## Matching the mean nearest-neighbour distance of AlAgPt3O8 (R3m) to a target value through the biaxial strain in the (0001) plane

The aim is a mean nearest-neighbour distance of 2.0110 Å for AlAgPt3O8 (R3m), within 0.0010 Å. The biaxial strain in the (0001) plane required is searched for with MACE-MPA-0+D3(BJ) in MACE. Calculations are available for -2, -1, 0, +1 and +2 % only.

Starting at 0 %, a value of 2.0230 Å is obtained.

It is known that stretching a crystal usually moves its atoms apart. As the current value is too high, -2 % is run next and gives 2.0112 Å.

This result lies within the tolerance, so no further runs are made.